### Choosing pressure to set the band gap of CdPbSeS (R3m)

The aim is to find the pressure at which CdPbSeS (R3m) has a band gap of 0.984 eV, to within 0.007 eV. I use HSE06@PBE in GPAW. I used structures that had already been relaxed with PBEsol. The settings I can compute are limited to 0, 1, 2 and 4 GPa.

Run one, at 0 GPa: 1.053 eV.

My first run used the setting at one end of the range, and its result came out too high. That leaves only settings on one side, so I ran 1 GPa next, which gives 1.017 eV.

A linear estimate from the two latest runs gives about 1.9 GPa. The closest setting I can use is 2 GPa. It gives 0.980 eV.

The value is close enough to 0.984 eV, so I end the search after three runs.